## Bulk modulus across crystals that contain zinc: locating a target value

Which of 16 crystals that contain zinc reaches a bulk modulus of 116 GPa, to within 4 GPa? Candidates are calculated in turn with PBE in the unnamed plane-wave code. Earlier calculations give the formation energy of each candidate, listed in the table below.

| candidate | structure | formation energy (eV/atom) |
|---|---|---|
| MgZn2Cd2S5 | R3m | -0.8537 |
| Zn3HgSe2S2 | P3m1 | -0.5762 |
| ZnCd3Se2S2 | Pmm2 | -0.6566 |
| ZnCd3SeS3 | Amm2 | -0.6745 |
| MgZn2S3 | P3m1 | -1.0133 |
| Zn6Te3SeS2 | P31m | -0.5610 |
| Zn4SiGeSn2O12 | R3 | -1.5959 |
| Mg5ZnAl2 | Amm2 | 0.0027 |
| Ti2ZnGeO6 | R3 | -2.2436 |
| ZnWO3 | C2/m | -1.6057 |
| ZnCdPbO4 | Pmma | -1.0696 |
| MgZnCd2S4 | Amm2 | -0.8544 |
| ZnIn2GeO6 | P-6m2 | -1.3973 |
| Zn4SiGe3N8 | P1 | -0.2333 |
| MnZnS2 | Cm | -0.7179 |
| ZnCdSb4 | F222 | 0.0051 |

For crystals that contain zinc, earlier results link a higher formation energy with a lower bulk modulus in most cases, which indicates where to look next.

The first candidate is ZnCd3SeS3, with a bulk modulus of 54 GPa.

A value that is too low calls for a lower formation energy, so ZnIn2GeO6, whose formation energy is -1.3973 eV/atom, is calculated next, giving 124 GPa.

A straight line through the last two results puts the target at a formation energy of about -1.3147 eV/atom. Of the remaining candidates, ZnCdPbO4 comes nearest with -1.0696 eV/atom and gives 115 GPa.

This crystal meets the target of 116 GPa, so the search ends after three runs.